For 13 crystals that contain antimony, the aim was to find one with an elastic constant C13 of 166 GPa, within 2 GPa. The elastic constant C13 was obtained one candidate at a time, with SevenNet-l3i5 in SevenNet.

Earlier calculations have already provided the volume per atom of every candidate. These values are listed here:

```
candidate,structure,volume per atom (Å³)
CaZrNi2Sb2,R3m,20.66
TaNb3In2Ge4Sb2,I4mm,19.36
CdSbO3,R3,14.14
ZnPbSb4O12,P-31m,13.70
Ga5BiSb4,R3m,30.35
CdPbSb4O12,P-31m,14.37
B5SbAs4,R3m,14.71
Fe2RuSbO6,R3,11.45
In2SbP,R-3m,25.05
HfCrSb2,P-3m1,22.26
MgCdPb2Sb4,I-4,38.55
Li2TaSbO6,P4/m,11.54
ScAlSb2,P4/mmm,25.27
```

Among crystals that contain antimony, earlier results indicate that the elastic constant C13 is mostly lower where the volume per atom is larger. This served as a guide in the search.

The search was started with MgCdPb2Sb4, which gave 27 GPa.

Too low, so the search moved to a smaller volume per atom, choosing Fe2RuSbO6 at 11.45 Å³. It gave 165 GPa.

This lies within the tolerance, and the search was stopped after two runs, with this crystal as the result.